This search seeks the pressure for which CdO (rock salt) has a change in volume per atom of -1.25 %, with a tolerance of 0.20 %. Each run is an r2SCAN calculation performed in VASP 6.6.1. Within this study, a crystal can be evaluated at 2, 4, 6 and 8 GPa only.

The initial setting is 4 GPa. This gives -2.49 %. The result lies below the target. To establish which way to proceed, the calculation is repeated at 6 GPa, with the result -3.62 %.

According to a linear estimate based on the last two runs, the target should be met at about 1.8 GPa. At 2 GPa, the nearest setting that can be used, the result is -1.29 %. With this result inside the tolerance, the search is complete after three runs.